Task: find the share of S replaced by Se that gave Mo2TeS3 (single layer) a lattice parameter a of 3.361 Å, to within 0.005 Å. The calculations were done with r2SCAN in VASP. The available settings were 0, 16.7, 66.7, 83.3 and 100 %, and no calculations were made between or beyond them.

We began at 0 % and obtained 3.274 Å. With the first run at the end of the available range and its result too low, every remaining candidate lay on one side. We took 16.7 % next and obtained 3.292 Å. The linear estimate from the last two runs was about 81 %. The closest setting available was 83.3 %, and it gave 3.361 Å. With the result inside the tolerance around the target of 3.361 Å, the search finished after three runs.